Using SIESTA with LDA, a series of runs is made to locate the biaxial strain in the (001) plane at which the in-plane stress of W4Te7Se (Pm) matches −2.7 GPa to within 0.6 GPa. The set of permitted settings is limited to -3, -1.5, +1.5 and +3 %, and any run must use one of these.

The search begins at −3 %, where the value is −6.2 GPa.

It is known that more stretching needs more tensile stress. With the present value too low, the search therefore moves to −1.5 %, which returns −2.8 GPa.

With this the target of −2.7 GPa is met to within tolerance, and no further runs are needed.